# Iodine-doped crystals: locating a crystal with a prescribed substitution energy

Among 11 iodine-doped crystals, the aim was to find one with a substitution energy of 0.987 eV within 0.070 eV. The substitution energy was calculated for one candidate at a time with PET-OMat-S in UPET 0.3.1.

The distance to the site's neighbours of each candidate, known from earlier calculations, is listed below.

| candidate | crystal structure | defect | mean distance to neighbours (Å) |
|---|---|---|---|
| Y4Te4SeS | Imm2 | I-doped, cell of 30 atoms | 3.320 |
| MnCd3Te4 | Pmm2 | I-doped, cell of 32 atoms | 3.098 |
| TiTeSe | – | I-doped, sheet, cell of 36 atoms | 2.896 |
| Co9S8 | Fm-3m | I-doped, cell of 34 atoms | 2.381 |
| Bi2Sb2As2Te7Se2 | – | I-doped, sheet, cell of 30 atoms | 3.297 |
| MgTe | wurtzite | I-doped, cell of 36 atoms | 3.052 |
| Mg2Cd3Se5 | I-4m2 | I-doped, cell of 50 atoms | 3.040 |
| ZnS | R3m | I-doped, cell of 30 atoms | 2.777 |
| Cd3Hg3Te4Se2 | Cm | I-doped, cell of 24 atoms | 3.171 |
| Li2BrCl | Imma | I-doped, cell of 32 atoms | 2.838 |
| Zn3HgTe2S2 | P3m1 | I-doped, cell of 48 atoms | 2.994 |

Earlier results for iodine-doped crystals showed that those with a larger distance to the site's neighbours mostly had a lower substitution energy. This guided the choice of candidates.

1. A first calculation for I-doped Co9S8 yielded a substitution energy of 2.119 eV.
2. The next candidate, I-doped ZnS, was chosen for its larger distance to the site's neighbours of 2.777 Å, because the previous value was too high. It gave 1.741 eV.
3. As the last result was too high, the search moved to a larger distance to the site's neighbours and took I-doped Mg2Cd3Se5 (3.040 Å), giving 0.503 eV.
4. A straight line through the last two results placed the target at a distance to the site's neighbours of about 2.937 Å. Of the remaining candidates, I-doped TiTeSe came closest (2.896 Å) and gave −0.280 eV.
5. The result of I-doped TiTeSe did not follow the expected trend and moved away from the target. This indicated that the distance to the site's neighbours did not account for everything, and the search proceeded. The next candidate, I-doped Li2BrCl, was chosen for its smaller distance to the site's neighbours of 2.838 Å, because the previous value was too low. It gave 0.956 eV.

This crystal met the requirement, and the search ended after five runs.